At which strain along [110] under uniaxial stress does the uniaxial stress of AgCl (rock salt) come to 0.261 GPa, within 0.020 GPa? PBEsol calculations in VASP 6.6.1 were used to find out. Only the settings -1.5, -0.75, +0.75 and +1.5 % were available for runs.

The first run, at -1.5 %, gave -0.245 GPa.

Because more stretching needs more tensile stress, and because the value so far was too low, the search continued with +0.75 %. This run gave 0.127 GPa.

The last two runs, joined by a straight line, indicated about +1.56 %. At +1.5 %, the closest available, the result was 0.250 GPa.

This was within the tolerance, and the search ended after three runs.